The task is set for YScGaN3 (Imm2). At which pressure does its mean nearest-neighbour distance come to 2.1606 Å, within 0.0020 Å? Calculations with PET-MAD-S 1.6+D3(BJ) in UPET 0.3.1 are used to answer this. Runs are possible only at 0, 2.5, 5, 7.5 and 10 GPa.

A first run at 0 GPa gives 2.1839 Å. The present value is too high. The side to search is set by a known relation: pressure usually brings the atoms closer together. Accordingly 2.5 GPa is used. It yields 2.1755 Å. By a linear estimate, about 6.9 GPa is needed. This is rounded to 7.5 GPa. There, 2.1604 Å is obtained. This lies within the tolerance of the target. The search is finished after three runs.